The aim was to find the pressure at which the lattice parameter c of YNbO4 (Cmmm) reached 3.270 Å within 0.001 Å. This was determined from MACE-MPA-0 calculations in MACE. The grid of settings comprised 0, 1.5, 3 and 4.5 GPa only.

Starting at 0 GPa, we obtained 3.276 Å. The result was too high. It is known that pressure usually shortens the lattice parameters. The search therefore moved to 1.5 GPa, and this run gave 3.270 Å. With 3.270 Å at 1.5 GPa, the target was reached after two runs.